I am searching for the shear strain between [110] and [001] that brings the minimum direct gap of In2AsP (P-4m2) to 0.532 eV, within 0.009 eV. Each run is an r2SCAN+rVV10 calculation in VASP. Before these runs, the structures were relaxed with PBEsol. For this, I am restricted to runs at 0, +1.5, +3 and +4.5 %.

First setting tried: 0 %. Result: 0.575 eV. My starting point was already at the end of the range, and the result there was too high. That leaves only one direction to go, so the next run was +3 %, which gave 0.464 eV.

By a straight line through the last two results, the target lies at about +1.2 %. I ran the nearest setting, +1.5 %, and got 0.527 eV. That matches 0.532 eV within tolerance. Done.